The aim is to find the biaxial strain in the (0001) plane at which Nd2SeO2 (P-3m1) has a volume per atom of 19.846 Å³, within 0.050 Å³. The volume per atom is calculated with PBE in VASP. Only the settings -2, -1, 0, +1 and +2 % are accessible to the calculations.

At 0 %, the first calculation yields 19.327 Å³. With the result too low, the search turns to the side indicated by physics: stretching a crystal usually gives it more volume. Accordingly, +1 % is run next and returns 19.567 Å³.

By a linear estimate through the last two points, the target lies at about +2.2 %. The next run uses +2 % and yields 19.881 Å³. That lies within the tolerance, so no further run is needed. Total: three runs.